**Selection of a crystal with a target work function from films with (101) faces**

Calculations with PBE in the unnamed code are used to identify which of 15 films with (101) faces has a work function of 5.006 eV, within 0.060 eV. The candidates are treated one at a time.

The following table lists the mean nearest-neighbour distance of the candidates, taken from earlier calculations.

```
candidate       crystal structure                     film  mean nearest-neighbour distance (Å)
Pt2Si(101)                 I4/mmm                    9.9 Å                                2.419
NaBi(101)                  P4/mmm                   14.1 Å                                3.306
Al2Fe3Ni5(101)                  –  10 Å, Al at the surface                                2.493
TiV4Si3(101)               I4/mcm                   10.6 Å                                2.463
FeO(101)                 P4_2/mmc                    4.9 Å                                1.883
Zr2Al(101)                 I4/mcm                    4.2 Å                                2.832
Cu3SeO2(101)                    –   8 Å, Se at the surface                                1.989
LaMn2Si2(101)              I4/mmm                   11.3 Å                                2.499
NiPt(101)                  P4/mmm                   17.4 Å                                2.627
Na2Zn(101)                 I4/mcm                    4.5 Å                                2.904
KFe2As2(101)               I4/mmm                    3.6 Å                                2.536
CrSb2(101)                 I4/mcm                    4.3 Å                                2.916
Mn2Fe3Ni5(101)                  –  10 Å, Mn at the surface                                2.479
Ba2YCu3O6(101)             P4/mmm                    3.7 Å                                2.019
ZnPd(101)                  P4/mmm                   17.7 Å                                2.644
```

In earlier results for films with (101) faces, the mean nearest-neighbour distance and the work function mostly move in opposite directions: a larger mean nearest-neighbour distance goes with a smaller work function. This is used to select candidates.

1. A first calculation for LaMn2Si2(101) yields 4.547 eV.
2. With the value too low, TiV4Si3(101) is chosen next for its smaller mean nearest-neighbour distance of 2.463 Å. Its result is 4.177 eV.
3. Contrary to expectation from the rule of thumb, the result for TiV4Si3(101) moved away from the target. The mean nearest-neighbour distance is thus only a partial guide, and the search goes on. As the value falls short of the target, the next candidate is chosen with a smaller mean nearest-neighbour distance. This is Ba2YCu3O6(101) (2.019 Å), which yields 4.001 eV.
4. The value obtained for Ba2YCu3O6(101) departs from the target rather than approaching it. This shows that the mean nearest-neighbour distance is not the only relevant factor, and further candidates are considered. Since the value is too low, a candidate with a smaller mean nearest-neighbour distance follows, namely FeO(101) with 1.883 Å. The calculation gives 4.998 eV.

This identifies the crystal sought, after four runs.